Which pressure gives TaVS5 (I4mm) a density of 3.176 g/cm³? The tolerance is 0.020 g/cm³. Runs with PBEsol in Quantum ESPRESSO 7.5 settle this. Only the settings 0, 1.5, 3, 4.5 and 6 GPa are available for runs.

Starting at 0 GPa gives a value of 3.013 g/cm³. It is known that pressure raises the density. The value reached so far is too low. The next run therefore uses 3 GPa. Its result is 3.183 g/cm³. This is close enough to the target. No further runs are needed.